Which of 14 crystals of space group I-4m2 comes to a bulk modulus of 36 GPa, within 2 GPa, is found by calculating the candidates one after another with PET-OMat-S in UPET. The table below gives the mean nearest-neighbour distance for each candidate, taken from earlier calculations.

```
candidate  mean nearest-neighbour distance (Å)
TaSi2C3                                  1.939
Zn2HgSe2S                                2.478
CaGaCuP2                                 2.591
ZnCd2Te3                                 2.781
Mn3SeS2                                  2.469
CsFeNiAs2                                2.598
BaCoCuAs2                                2.605
Al3As2N                                  2.231
Mg3SeS2                                  2.494
AlGa2As2N                                2.272
Ge5Sn2Pb3                                2.739
In5As2N3                                 2.321
Al2CuPSe2                                2.401
Al2In3P5                                 2.483
```

Among crystals of space group I-4m2, a larger mean nearest-neighbour distance has mostly gone together with a lower bulk modulus in earlier results, and the search makes use of this.

The calculation for Al3As2N, the first candidate, gives 91 GPa.

The last result lies above the target, which calls for a larger mean nearest-neighbour distance. The candidate Mg3SeS2, at 2.494 Å, yields 50 GPa.

Following a straight line through the latest pair of results gives a mean nearest-neighbour distance of about 2.584 Å. At 2.591 Å, CaGaCuP2 is the closest candidate left, and it gives 63 GPa.

Contrary to what the mean nearest-neighbour distance suggested, CaGaCuP2 takes the result further from the target. The rule of thumb has its limits, and we carry on. To bring the value down toward the target, we take Ge5Sn2Pb3, with a larger mean nearest-neighbour distance of 2.739 Å. Its result is 40 GPa.

A straight line through the last two results puts the target at a mean nearest-neighbour distance of about 2.765 Å. Of the candidates left, ZnCd2Te3 comes nearest (2.781 Å), and it gives 37 GPa.

This result is within the tolerance, and so this crystal is the answer to the search.